Calculations with r2SCAN in VASP 6.6.1 are used to find out at which biaxial strain in the (001) plane the density of Ba2HfRuO6 (P4/mmm) equals 7.963 g/cm³, within 0.020 g/cm³. Only the following settings are available for runs: -1.6, -0.8, 0, +0.8 and +1.6 %.

A first calculation at +0.8 % yields 7.797 g/cm³. Because stretching a crystal usually lowers its density, a result that is too low points toward 0 %. Running at 0 %, we obtain 7.869 g/cm³.

The linear estimate from the last two runs is about -1.04 %. The nearest setting we can use is -0.8 %, and it yields 7.951 g/cm³. The value falls within the tolerance, so no further runs are needed. In all, the search took three runs.